### Searching crystals that contain magnesium for a wanted transverse speed of sound

The goal is a transverse speed of sound of 3.82 km/s, within 0.08 km/s. There are 8 crystals that contain magnesium to choose from, and each is calculated with PBEsol in the unnamed plane-wave code only when needed. Known from earlier calculations, the mean nearest-neighbour distance of each candidate is given in the following table.

| candidate | structure | mean nearest-neighbour distance (Å) |
|---|---|---|
| MgIn3 | Cu3Au type | 3.23 |
| Mg2SiGeP4 | I-4 | 2.33 |
| MgSiO3 | R-3 | 1.82 |
| MgZn2Te2Se | Cm | 2.55 |
| Mg2SnTe3 | Immm | 2.98 |
| MgCuAgSiSe4 | I-4 | 2.39 |
| Mg6TeSeS4 | P3m1 | 2.48 |
| Mg6Te5Se | C2/m | 2.85 |

For crystals that contain magnesium, the mean nearest-neighbour distance and the transverse speed of sound mostly move in opposite directions in earlier results, with a larger mean nearest-neighbour distance going with a lower transverse speed of sound. The choice below follows this.

1. The first candidate is MgZn2Te2Se, with a transverse speed of sound of 1.95 km/s.
2. Too low. A smaller mean nearest-neighbour distance is needed, so MgSiO3 (1.82 Å) is next, giving 5.74 km/s.
3. From a linear estimate based on the last two results, the target lies near a mean nearest-neighbour distance of 2.19 Å. We take Mg2SiGeP4 (2.33 Å) and get 3.41 km/s.

No untried candidate has a mean nearest-neighbour distance between 1.82 Å and 2.33 Å, which is where the results so far and the search rule place the wanted crystal. With that, the search is over after three runs. The nearest value came from Mg2SiGeP4: 3.41 km/s.